### Selection by band gap within a set of crystals of space group Cm

Among 10 crystals of space group Cm, which one has a band gap of 0.48 eV? The tolerance is 0.03 eV. Candidates are calculated one after another with LDA in VASP. The atomic positions and cell shapes were taken from a prior PBEsol relaxation.

The known mean atomic mass of each candidate is given in the following table.

```
candidate      mean atomic mass (u)
ScAl2InO6                     30.97
MgZn3Hg2Te6                  115.60
CuAgRh2                       94.31
Co3Ni3Sn4S4                   68.28
Si5Ge2                        40.81
MgZn3Hg2Se6                   91.29
Si9Ge                         32.54
Co3Ni3Sn4TeS3                 75.11
MgZn3Hg2S6                    67.83
Cd2SeS                        83.96
```

The choice of candidates follows a trend seen in earlier results for crystals of space group Cm. In these, a higher mean atomic mass usually comes with a smaller band gap.

The calculation for Co3Ni3Sn4S4 comes first. It yields 0.00 eV.

The result falls short of the target. So we choose Si5Ge2, whose mean atomic mass is lower at 40.81 u. Its result is 0.46 eV.

This crystal meets the requirement. The search ends after two runs.